Which of the crystals that contain niobium has the density of states near the Fermi level we want

Here's the question. We have 12 crystals that contain niobium. Which one has a density of states near the Fermi level of 0.509 states/eV per atom, within 0.020 states/eV per atom? We calculate the density of states near the Fermi level with PBE in FLEUR, one candidate at a time. Before these runs, the structures had already been relaxed, using r2SCAN. For each candidate we already know the mean atomic mass. Here it is:

| candidate | mean atomic mass (u) |
|---|---|
| Hf2Nb3C2N3 (Imm2) | 70.2 |
| NbMo3 (R-3m) | 95.2 |
| NbN (NiAs type) | 53.5 |
| Zr2NbCN2 (P-3m1) | 52.6 |
| HfTi2NbSi4 (Pmmm) | 59.9 |
| TaNb2AlW4 (P4/mmm) | 141.1 |
| TaNbC2 (P4/mmm) | 74.5 |
| Nb4CN3 (Cmmm) | 53.2 |
| TiTaNbRu3 (Amm2) | 104.2 |
| HfTiNbN3 (P3m1) | 60.2 |
| NbAg (Pmma) | 100.4 |
| TiNbN2 (I4_1/amd) | 42.2 |

In crystals that contain niobium, earlier results link the two. A higher mean atomic mass mostly means a higher density of states near the Fermi level. We let that steer the choice.

1. Let's begin with Hf2Nb3C2N3. We get 0.413 states/eV per atom.
2. Too low. So next we want a higher mean atomic mass. That's TaNbC2, at 74.5 u. It gives 0.337 states/eV per atom.
3. The rule of thumb didn't hold for TaNbC2. Its result is further from the target. The mean atomic mass alone doesn't decide it. We carry on. To bring the value up, I picked NbAg, with a higher mean atomic mass (100.4 u), and got 0.632 states/eV per atom.
4. From the last two points, a straight line gives a mean atomic mass of roughly 89.6 u. NbMo3 is closest among the rest, at 95.2 u. We get 0.503 states/eV per atom.

That is within the tolerance of the target. So we have found it, after four runs.